# Searching crystals of space group P2_1/c for a target minimum direct gap

Which of 14 crystals of space group P2_1/c has a minimum direct gap of 0.572 eV, within 0.100 eV? The minimum direct gap is calculated for one candidate at a time. The calculations use PBEsol in VASP.

Each candidate comes with a known mean atomic mass. The values are listed here.

| candidate | mean atomic mass (u) |
|---|---|
| AgP2 | 56.61 |
| WTeO6 | 50.93 |
| Sr2ZnWO6 | 52.05 |
| AuP2 | 86.31 |
| MgAlPO5 | 20.28 |
| SrCrO4 | 33.94 |
| K2CO3 | 23.03 |
| LaYAl2O6 | 37.78 |
| ZrSe2 | 83.06 |
| LiBeN | 9.99 |
| HgPdO2 | 84.75 |
| CuP2 | 41.83 |
| RuSbS | 84.96 |
| SrLa2ZrO6 | 55.27 |

Earlier results for crystals of space group P2_1/c show a trend. Those with a higher mean atomic mass mostly have a smaller minimum direct gap. This guides the choice. The search begins with K2CO3. The minimum direct gap is 3.833 eV. This lies above the target. A higher mean atomic mass should help. ZrSe2 is taken next, with a mean atomic mass of 83.06 u. The result is 0.532 eV. The search ends here. This crystal is the one sought.